Target for AlInO3 (R3m): mean nearest-neighbour distance of 1.9402 Å, tolerance 0.0010 Å. The setting varied is biaxial strain in the (10-10) plane. Calculations use PBEsol in SIESTA. We can compute at -2.25, -1.5, -0.75 and 0 %, and at no setting in between.

At -1.5 % the result is 1.9312 Å. As stretching a crystal usually moves its atoms apart, a value that is too low calls for a step toward -0.75 %. That run gives 1.9398 Å. This result is close enough to 1.9402 Å, and the search ends.